The biaxial strain in the (001) plane at which the minimum direct gap of AlSb (zinc blende) attains 2.27 eV, to within 0.03 eV, is to be determined. For this purpose, calculations are carried out with G0W0@LDA using ABINIT. Relaxation of the crystal structures had been carried out with LDA before the present calculations were made. The settings open to calculation are restricted to -1.5, 0, +1.5 and +3 %.

At 0 %, the first run yields 2.20 eV. This value is too low. Since a single run does not show in which direction to proceed, a second run is made at −1.5 %. It gives 2.27 eV. Since this falls within the tolerance, the search is complete, two runs having been made.